For CsTaS3 (P6_3mc), I determine with PET-OMat-S calculations in UPET the biaxial strain in the (0001) plane at which the mean nearest-neighbour distance comes to 2.612 Å within 0.002 Å. Only the settings -2, -1, 0, +1 and +2 % could be computed, so the answer has to be chosen from among them.

The initial run at -1 % gives a value of 2.603 Å.

At this point my result was too low. It is known that stretching a crystal usually moves its atoms apart, so the next setting I chose was 0 %, and it yielded 2.611 Å. This is close enough to 2.612 Å to meet the tolerance, and I stopped there.